Which of 11 crystals that contain gallium has a band gap of 3.09 eV, to within 0.10 eV? The band gap is calculated with LDA in VASP, one candidate at a time. The structures had been relaxed beforehand with PBEsol.

The candidates, with their known mean atomic mass:

```
candidate  structure  mean atomic mass (u)
ScAlGa2O6         P1                    31
Ti2Ga       P6_3/mmc                    55
Ga5BP6            Cm                    45
Ga3Co       P4_2/mnm                    67
Al6GaP7          R3m                    32
Ga3AsP2        I-4m2                    58
Cr6AlGa         Pm-3                    51
AlGaO3           R-3                    29
AlGa2InO6         R3                    38
YAlGa2O6          Cm                    35
GaInAs2          R3m                    84
```

In earlier results for crystals that contain gallium, the band gap was mostly smaller where the mean atomic mass was higher. This rule, limited to crystals that contain gallium, informs the selection.

The first candidate is Al6GaP7, with a band gap of 1.38 eV. That is too low, so next comes a crystal with a lower mean atomic mass: AlGaO3, at 29 u. It gives 4.05 eV. Since the value is too high, ScAlGa2O6 is chosen for its higher mean atomic mass of 31 u. Its result is 3.03 eV. This crystal is the one sought. The search is complete after three runs.